Calculations with PBEsol (VASP 6.6.1) were used to establish which strain along [1-100] under uniaxial stress brings the minimum direct gap of AlGa5In2P8 (P3m1) to 0.415 eV, with a tolerance of 0.010 eV. At 0, +1, +2 and +3 %, and at no other setting, runs could be performed.

A value of 0.674 eV is obtained in the first run, at 0 %. The first run was made at one end of the available range, and its result was too high. Only settings on one side of it therefore remain, and the next run uses +2 %, which gives 0.501 eV. The linear estimate based on the last two runs is about +3.0 %. Running at the nearest available setting, +3 %, yields 0.408 eV. With this value inside the tolerance, the search is complete.